A substitution energy of 3.0 eV is wanted, within 0.1 eV. The candidates are 14 point defects in crystals that contain silver. Each is calculated in turn, with PBEsol in the unnamed plane-wave code.

The change in volume per atom of each candidate is known from earlier calculations. The values are listed below.

```
candidate,crystal structure,defect,change in volume (%)
In3AgP2Te2,P-4m2,"Si-doped, cell of 32 atoms",0.1
AgInTe2,I-42d,"P-doped, cell of 32 atoms",-2.4
InCd2AgS4,I-42m,"Ti-doped, cell of 40 atoms",-0.8
InAgSe2,R-3m,"Cl-doped, cell of 52 atoms",0.3
AgSn2,fluorite,"In-doped, cell of 24 atoms",-0.3
GaAgTe2,I-42d,"Hg-doped, cell of 32 atoms",0.8
AgMo,P2_1/m,"W-doped, cell of 32 atoms",0.0
Ag3SO4F,P-43m,"Na-doped, cell of 36 atoms",-0.5
CdAg2SiS4,Pmn2_1,"Cl-doped, cell of 32 atoms",3.0
ZrAg,P4/nmm,"Au-doped, cell of 32 atoms",0.0
AlAgS2,P3m1,"Pb-doped, cell of 36 atoms",3.3
TaAgS3,Cmcm,"Nb-doped, cell of 30 atoms",0.0
Ag2O3,Fdd2,"Pd-doped, cell of 30 atoms",-1.1
TiAg,P4/nmm,"In-doped, cell of 32 atoms",0.8
```

For point defects in crystals that contain silver, earlier results indicate that change in volume per atom and substitution energy mostly rise together. The candidates are chosen with this in mind.

The first candidate is P-doped AgInTe2. Its substitution energy comes out as 0.9 eV. Too low a value is found. Next comes In-doped AgSn2, whose change in volume per atom is larger, at -0.3 %. The result is -0.1 eV. For In-doped AgSn2, the value moved the wrong way. The change in volume per atom is therefore not the only factor. The search goes on. Being too low, the result points towards a larger change in volume per atom, so Cl-doped CdAg2SiS4 is tried next. Its change in volume per atom is 3.0 %, and it yields 1.1 eV. The value is too low. The next candidate, Pb-doped AlAgS2, has a larger change in volume per atom (3.3 %). For it, 3.0 eV is obtained. This is the crystal that was looked for, and the search ends.